### Using biaxial strain in the (100) plane to adjust the density of BaSr2Ti3O9 (P4/mmm)

The goal is a density of 5.459 g/cm³ for BaSr2Ti3O9 (P4/mmm), with a tolerance of 0.008 g/cm³. We vary the biaxial strain in the (100) plane and calculate each case with PET-OMAD-S in UPET. Runs can only be made at -0.5, 0, +0.5 and +1 %.

The search begins at -0.5 %, and this run gives 5.559 g/cm³. Here the result is too high. Since stretching a crystal usually lowers its density, we can tell where to look rather than guess. The next run uses +0.5 %, and it yields 5.484 g/cm³. A straight line through the last two runs reaches the target at about +0.83 %. The nearest available setting is +1 %, which gives 5.446 g/cm³. No setting gives a result within the tolerance. The target, 5.459 g/cm³, lies between the results for the neighbours +0.5 % and +1 %. The closer of these is +1 %, at 5.446 g/cm³. If we interpolate linearly, the target would be reached at about +0.83 %.